# Finding the pressure that gives W2MoSi6 (C222) a chosen change in volume per atom

Which pressure gives W2MoSi6 (C222) a change in volume per atom of −5.827 %, within 0.200 %? We find out by calculation with PBEsol in GPAW. Runs are available only at 4, 8, 12 and 16 GPa.

The starting point is 12 GPa. There the value is −4.595 %.

The value lies above the target. One point does not fix the direction. So we try 4 GPa next, which gives −1.660 %.

A straight line through the last two runs reaches the target at about 15.4 GPa. The nearest available setting is 16 GPa. It gives −5.905 %.

That result is close enough to the target of −5.827 %. The search stops here.